With r2SCAN in VASP 6.6.1, the maximum gap near the Fermi level of 9 nitrogen-doped crystals is calculated in turn to find one within 0.1 eV of 0.8 eV. The table lists the change in volume per atom of each candidate from earlier calculations.

| candidate | crystal structure | defect | change in volume (%) |
|---|---|---|---|
| Li3AsO4 | Pmn2_1 | N-doped, cell of 32 atoms | 0.83 |
| In4AsP3 | P-43m | N-doped, cell of 32 atoms | -3.65 |
| ScBiSO2 | P-6m2 | N-doped, cell of 30 atoms | 0.70 |
| TiSn3S8 | R-3m | N-doped, cell of 24 atoms | -2.55 |
| GeC | P3m1 | N-doped, cell of 30 atoms | -0.08 |
| Na2MoO4 | spinel | N-doped, cell of 28 atoms | 0.98 |
| Al4C3 | R-3m | N-doped, −1.5% biaxial strain in the (0001) plane, cell of 28 atoms | -0.34 |
| CsO | Immm | N-doped, cell of 32 atoms | 0.77 |
| ScAlCO | R-3m | N-doped, cell of 32 atoms | -0.77 |

Among nitrogen-doped crystals, a larger change in volume per atom mostly goes with a larger maximum gap near the Fermi level, according to earlier results. The search uses this.

The first candidate is N-doped Na2MoO4, with a maximum gap near the Fermi level of 2.6 eV. This is above the target. A candidate with a smaller change in volume per atom should help, and N-doped TiSn3S8 has one, at -2.55 %. Its result is 0.8 eV. Being close enough to 0.8 eV, this crystal ends the search.